### Screening crystals that contain oxygen for a target minimum direct gap

One candidate at a time, HSE06 calculations in Quantum ESPRESSO 7.5 give the minimum direct gap of 13 crystals that contain oxygen, until one reaches 6.111 eV within 0.100 eV. These calculations start from structures relaxed with another method, PBEsol. Each candidate's mean atomic mass is available in advance and appears in the table below.

```
candidate         mean atomic mass (u)
KCNO (R3m)                          20
NaClO3 (P2_1/m)                     21
SiO2 (P6_322)                       20
BaTiO3 (P4mm)                       47
SiO2 (I4_1/amd)                     20
LuYO3 (P3m1)                        62
K2O (rutile)                        31
K2ZnC2O6 (R-3m)                     24
La4Ti3O12 (R-3)                     47
ZrO2 (I4_1/amd)                     41
Ba2ZrTiO6 (Amm2)                    51
TiO2 (P3_221)                       27
LaAlO3 (R-3c)                       43
```

Among crystals that contain oxygen, a higher mean atomic mass mostly goes with a smaller minimum direct gap, according to earlier results. This guides the choice of candidates. Calculation of TiO2 comes first and gives 5.162 eV. Too low. The next candidate, KCNO, has a lower mean atomic mass of 20 u and gives 6.030 eV. With this value inside the tolerance, the crystal is the one sought, and the workflow finishes after two runs.